### Target maximum atomic spin moment for Ti2CrN3 (Immm): search over biaxial strain in the (001) plane

Using VASP with PBEsol, we vary the biaxial strain in the (001) plane for Ti2CrN3 (Immm) until its maximum atomic spin moment comes to 1.991 μB, within 0.005 μB. We can run the calculation at -1.6, -0.8, 0, +0.8 and +1.6 %, but not at any other setting.

The first run, at 0 %, gives 2.042 μB. The first value is too high, and one point gives no direction. The run at -1.6 % returns 1.992 μB. That meets the target of 1.991 μB within the tolerance. The search ends after two runs.